## Finding the strain along [100] under uniaxial stress that sets the band gap of Mg5ZnO6 (C2/m)

This search looks for the strain along [100] under uniaxial stress at which the band gap of Mg5ZnO6 (C2/m) comes to 3.835 eV, within 0.006 eV. Each run uses LDA in SIESTA 5.4.2. Only the values -3.6, -2.4, -1.2 and 0 % can be sampled in the calculations.

A first run at -1.2 % yields 3.819 eV. The value is too low. With one run, the direction is not yet known. A second run at -3.6 % gives 3.874 eV.

From a straight line through the last two points, the target lies at about -1.9 %. The run at -2.4 % gives 3.847 eV. No setting meets the target. The settings -2.4 % and -1.2 % are neighbours, and the target of 3.835 eV lies between their results. Neither result is within the tolerance. The closest is -2.4 %, with 3.847 eV. A straight line between the two results reaches the target at about -1.9 %.